To find the biaxial strain in the (11-20) plane at which ScGaN2 (P3m1) attains a volume per atom of 13.352 Å³, within 0.040 Å³, we performed a series of MACE-MPA-0 calculations with MACE 0.3.16. Since runs are possible only at 0, +1.5, +3 and +4.5 %, the answer is restricted to these values.

The search started from 0 %, which gives a value of 13.089 Å³.

It is known that stretching a crystal usually gives it more volume. As the current result was too low, this pointed to +3 % as the next setting, and the run there gave 13.599 Å³.

From a linear estimate through the previous two runs, the target should lie at about +1.5 %. The closest setting that can be used is +1.5 %, and it gives 13.329 Å³.

The result is thus within the tolerance, and the search concluded after three runs in total.